# A screen of films that contain aluminium by ionisation energy

Here the question is which of 12 films that contain aluminium gives an ionisation energy of 5.479 eV. A deviation of 0.060 eV is allowed. The ionisation energy is calculated candidate by candidate, using HSE06@PBE in GPAW 26.7.0. These calculations used fixed structures. They had been relaxed earlier with PBE. The table below shows the band gap for each candidate. These values come from earlier calculations.

```
candidate	crystal structure	film	band gap (eV)
HfAl2CdO6(11-20)	P-3m1	5.1 Å	4.0
GaAlN2(100)	Pca2_1	5.5 Å	3.3
AlBPN(11-20)	P3m1	7.9 Å	2.5
Al3As2P(010)	Imm2	6.0 Å	1.1
InAlN2(11-20)	P3m1	8.3 Å	2.0
AlP(110)	zinc blende	9.7 Å	1.7
LaAlO3(100)	I4/mcm	5.4 Å	5.3
AlGa2N3(010)	Imm2	14.3 Å	3.3
AlGa4As5(010)	Cm	6.1 Å	0.9
AlGaSbP(11-20)	R3m	6.2 Å	0.7
AlGaInP3(11-20)	P3m1	4.0 Å	2.8
GaAlP2(100)	P-4m2	17.5 Å	1.9
```

Earlier results cover films that contain aluminium. In them, the ionisation energy is mostly higher where the band gap is larger. This helps decide which candidate to try.

The first candidate is HfAl2CdO6(11-20). Its ionisation energy comes out at 6.957 eV.

Too high. The next candidate needs a smaller band gap. That is AlGaSbP(11-20), at 0.7 eV. Its result is 5.352 eV.

A linear estimate points to a band gap of roughly 1.0 eV. Of the remaining crystals, AlGa4As5(010) is closest, with 0.9 eV. The calculation gives 5.444 eV.

This crystal meets the target of 5.479 eV. The search is complete.